Our target is a band gap of 4.107 eV, with a tolerance of 0.200 eV, somewhere among 12 crystals that contain silicon. We calculate the candidates one by one with mBJ in VASP. We did not relax the structures with the same method: that step was done with r2SCAN.

We already have the mean atomic mass for all candidates, as listed here.

| candidate | structure | mean atomic mass (u) |
|---|---|---|
| HfSi2SnO8 | Imm2 | 40 |
| SiGeO4 | Cmmm | 27 |
| ZrSi4GeN8 | I-4 | 28 |
| Si3N4 | P6_3/m | 20 |
| Cd2SiGeAs4 | I-4 | 78 |
| Si6GeSnO16 | C2/m | 26 |
| Zn2SiSnO6 | R3 | 37 |
| Si4SnC5 | R3m | 29 |
| Ba3SiO | Pm-3m | 91 |
| K6Au2Si3Ge5 | Pm | 67 |
| ZnAg2SiO4 | Pc | 47 |
| Cu2HgSiTe4 | I-42m | 108 |

The search is guided by a trend seen in earlier results for crystals that contain silicon. Those with a higher mean atomic mass mostly have a smaller band gap.

Our first calculation, for ZrSi4GeN8, gives a band gap of 3.578 eV. Too low, so we choose a lower mean atomic mass. The next candidate is Si3N4 (20 u), which gives 5.805 eV. Drawing a straight line through the last two results, we expect the target near a mean atomic mass of 26 u. The closest remaining candidate is Si6GeSnO16 at 26 u, which gives 5.259 eV. Too high, so we choose a higher mean atomic mass. The next candidate is SiGeO4 (27 u), which gives 4.902 eV. For a target of 4.107 eV, the results so far and the search rule place the required mean atomic mass between 27 u and 28 u. None of the candidates not yet tried has a mean atomic mass in that window, so the search ends without a match after four runs. The best result was 3.578 eV, found for ZrSi4GeN8.